The pressure at which the density of FeCoSi4 (R-3m) reaches 5.228 g/cm³, within 0.020 g/cm³, is determined from PBEsol calculations performed with VASP. No settings other than 0, 5, 10 and 15 GPa were available for the calculations.

A value of 4.988 g/cm³ results from the initial calculation at 0 GPa.

5 GPa was tried next, because the value so far was too low and pressure raises the density. It gave 5.112 g/cm³.

Linear estimation based on the last two runs gives a setting of about 9.7 GPa. The run at 10 GPa, the closest available, results in 5.227 g/cm³.

This result is within the tolerance, so the search was concluded.

Every run is reported in the table below in the order in which it was made.

```
pressure (GPa)  density (g/cm³)
0                         4.988
5                         5.112
10                        5.227
```